The question addressed was at what pressure the volume per atom of SrTi2PbO6 (P4mm) would be 12.42 Å³, with a tolerance of 0.05 Å³. It was answered by a series of PBE calculations in GPAW. Runs were possible only at the following settings: 0, 2.5, 5 and 7.5 GPa.

The initial setting was 0 GPa, for which 12.91 Å³ was obtained. The current value was too high, and because pressure lowers the volume per atom, the search turned to the side this implied. At 2.5 GPa the result was 12.42 Å³. This value satisfied the tolerance set for the target, and the search finished after two runs in total.